Finding the pressure at which BaTiO3 (P4mm) reaches the wanted mean nearest-neighbour distance

The question was what pressure brings the mean nearest-neighbour distance of BaTiO3 (P4mm) to 2.098 Å, give or take 0.001 Å. I searched for the answer with PBEsol in VASP 6.6.1. Of all the settings, only 0, 2, 4 and 8 GPa are open to me for runs.

My first run, at 0 GPa, gave 2.089 Å.
The value from my first run was too low, and that run had used the last setting available in that direction. That left one side only, so I tried 4 GPa and got 2.092 Å.
I was heading the right way but hadn't reached the target, so I tried 8 GPa next. The result was 2.097 Å.
Close enough to the target, so I stopped here.